## Matching a wanted ionisation energy across sheets that contain bromine

The question here is which of 11 sheets that contain bromine has an ionisation energy of 5.5 eV, within 0.1 eV. The ionisation energy is calculated for one candidate at a time with HSE06@PBE in GPAW. Structural relaxation was carried out earlier with PBE+D3(BJ), and the relaxed structures served as input for these calculations.

Earlier calculations already provide the band gap for every candidate, and these values are collected in the following table.

```
candidate            form  band gap (eV)
SbBr3            2 layers            3.1
NbIBrO       single layer            1.6
BiBr3            2 layers            3.6
HfBrN            3 layers            3.3
MgZnBr4      single layer            4.7
AlBr3            3 layers            4.9
Re3Te2Se2Br  single layer            1.3
MgBr2            3 layers            5.8
AuBr             5 layers            2.4
InBrO        single layer            3.5
NbSeSBr2         2 layers            2.1
```

Among sheets that contain bromine, earlier results show that those with a larger band gap mostly have a higher ionisation energy. This guides the choice of the next candidate.

The first calculation, for AlBr3, yields 7.7 eV.

Since the result lies above the target, a crystal with a smaller band gap is taken next: NbSeSBr2, at 2.1 eV, which gives 5.5 eV.

Since the result lies within the tolerance around the target of 5.5 eV, this crystal is the one sought, and the search is complete.